**The maximum atomic spin moment of crystals of space group P-6m2 and the search for a target value**

For a set of 11 crystals of space group P-6m2, the task is to find one with a maximum atomic spin moment of 0.808 μB, within 0.080 μB. Candidates are calculated one by one with WC in Quantum ESPRESSO. The crystal structures had been relaxed with PBE before these calculations. The table below lists the density of states near the Fermi level of every candidate, taken from earlier calculations.

| candidate | DOS within 0.2 eV of the Fermi level (states/eV per atom) |
|---|---|
| Co3Pd | 1.03 |
| FeCo3 | 0.98 |
| Ti6CoCu | 1.38 |
| Co3Ru | 1.19 |
| CoCuAg2 | 0.79 |
| MnCo3 | 1.34 |
| AlCo3 | 0.78 |
| Ni3Pd | 2.12 |
| Fe3Pd | 1.19 |
| V6CoCu | 1.53 |
| Cr6CoCu | 1.51 |

The choice was guided by earlier results for crystals of space group P-6m2, among which those with a higher density of states near the Fermi level mostly have a smaller maximum atomic spin moment.

1. The first candidate is Fe3Pd, and its maximum atomic spin moment comes out as 2.792 μB.
2. The result is above the target, so we choose a crystal with a higher density of states near the Fermi level, namely Ni3Pd (2.12 states/eV per atom). It gives 0.755 μB.

The result matches the target of 0.808 μB within the tolerance, so this crystal is the one sought.